A wanted density within a set of crystals with the Heusler structure

Here we search 10 crystals with the Heusler structure for a density of 14.327 g/cm³ within 0.300 g/cm³. We run PBEsol calculations in VASP, one candidate after the other. Here are the candidates together with their known mean atomic mass.

| candidate | mean atomic mass (u) |
|---|---|
| ZnCo2As | 64.54 |
| FeIr2Sn | 139.75 |
| MnInNi2 | 71.79 |
| Li2CuAs | 38.09 |
| MgZnCu2 | 54.19 |
| Ni2AuSi | 85.61 |
| MnAlPd2 | 73.69 |
| LuPd2Sn | 126.63 |
| Ni2AuPb | 130.39 |
| ZnCo2C | 48.81 |

For crystals with the Heusler structure, earlier results give a useful rule: the mean atomic mass and the density mostly rise together, so a higher mean atomic mass points to a higher density. We let this guide the search.

1. For MnAlPd2, our first candidate, the calculation gives 8.659 g/cm³.
2. Too low. We therefore choose FeIr2Sn, with a higher mean atomic mass of 139.75 u, and obtain 15.474 g/cm³.
3. The linear estimate gives a mean atomic mass of about 128.63 u. The nearest candidate left is Ni2AuPb, whose mean atomic mass is 130.39 u, and its result is 14.464 g/cm³.

This crystal is the one we were looking for, since its result lies within the tolerance of the target.